## Selecting among crystals of space group C222 by maximum zone-centre phonon frequency without LO shift

This section follows a search through 12 crystals of space group C222 for a maximum zone-centre phonon frequency without LO shift of 1062.33 cm⁻¹, with a tolerance of 30.00 cm⁻¹, where each candidate was calculated in turn with SevenNet-l3i5 in SevenNet 0.13.0.

The mean atomic mass, already known for each candidate, is listed in the following table.

\begin{tabular}{lr}
\hline
candidate & mean atomic mass (u) \\
\hline
Sn2CO6 & 38.4 \\
NbSi4Ge6Sn & 63.3 \\
Zr2GeO6 & 39.0 \\
In2AuSn2 & 132.8 \\
ZrTi3Se8 & 72.2 \\
Al4Ni2Mo3 & 57.0 \\
Si5Pb3 & 95.3 \\
In8CdPd & 113.7 \\
AuSn8Sb & 126.8 \\
In8CdNi & 109.0 \\
HfTi2O6 & 41.1 \\
W2MoSi6 & 70.2 \\
\hline
\end{tabular}

The choice of candidates was guided by a trend seen earlier for crystals of space group C222: where the mean atomic mass is higher, the maximum zone-centre phonon frequency without LO shift is mostly lower.

The search begins with In8CdPd, which gives a maximum zone-centre phonon frequency without LO shift of 141.43 cm⁻¹. Being too low, the result leads to Sn2CO6, a candidate with a lower mean atomic mass of 38.4 u. Its calculation gives 1071.15 cm⁻¹. The search closes with Sn2CO6, whose value of 1071.15 cm⁻¹ meets the target of 1062.33 cm⁻¹, after two runs.